Among 14 crystals that contain phosphorus, the aim is to find one whose longitudinal speed of sound is 4.4 km/s, within 0.1 km/s. Each candidate is calculated in turn with PET-MAD-S 1.6 using UPET.

The candidates and their volume per atom, as found in earlier calculations, are as follows.

\begin{tabular}{lrr}
\hline
candidate & structure & volume per atom (Å³) \\
\hline
Zn3As2P4 & P-43m & 19.88 \\
GaIn4As3P2 & Imm2 & 26.19 \\
Al4SbAs2P & Cm & 23.83 \\
In3AsP2 & C222 & 26.60 \\
Al4In2As5P & Pm & 24.20 \\
Al5Ga3As4P4 & Cm & 22.09 \\
Al3Ga2InP6 & Cm & 21.22 \\
YSc2P3 & P4/mmm & 20.30 \\
Nb2BP & P6\_3/mmc & 14.17 \\
In3SbP2 & C222\_1 & 28.47 \\
Mo2AsP & P-6m2 & 15.26 \\
Rb4ZnP2 & R-3m & 38.29 \\
AlB3Sb2P2 & Amm2 & 16.70 \\
GaP & Pa-3 & 18.76 \\
\hline
\end{tabular}

For crystals that contain phosphorus, earlier results suggest that the longitudinal speed of sound is mostly lower where the volume per atom is larger. The choice of candidates follows this trend.

The search starts with Nb2BP, whose longitudinal speed of sound comes out as 7.4 km/s. The result is above the target. The next candidate, In3AsP2, has a larger volume per atom of 26.60 Å³ and gives 4.4 km/s. Since the value is within the tolerance, this crystal is the answer, and no further crystals need to be checked.